At which biaxial strain in the (0001) plane does the maximum zone-centre phonon frequency without LO shift of ZnSiN2 (R3m) reach 1016 cm⁻¹, within 1 cm⁻¹? Calculations with PBE+D3(BJ) in VASP are used to answer this. Calculations are available at -0.8, 0, +0.8 and +1.6 % and at no other settings.

A first calculation is made at 0 % and returns 1007 cm⁻¹. Because one result cannot indicate the direction, and this one lies below the target, a second point at -0.8 % is calculated. It comes out at 1016 cm⁻¹. Here the result agrees with the target of 1016 cm⁻¹ to within the tolerance, and the search closes after two runs.